**Adjustment of biaxial strain in the (001) plane to obtain a given in-plane stress in SiGe5N8 (Pm)**

Calculations with PBEsol in VASP are used to identify the biaxial strain in the (001) plane that brings the in-plane stress of SiGe5N8 (Pm) to -11.4 GPa, within 1.0 GPa. Only the settings -3, -1.5, +1.5 and +3 % are accessible to calculation.

The first run, at -1.5 %, gives -5.7 GPa. The result so far is too high. The relation that more stretching needs more tensile stress determines the side on which the search continues, and the calculation at -3 % yields -11.8 GPa.

The result is therefore close enough to the target of -11.4 GPa, and the search ends after two runs. Interpolation between the runs places the exact value of -11.4 GPa at about -2.90 %.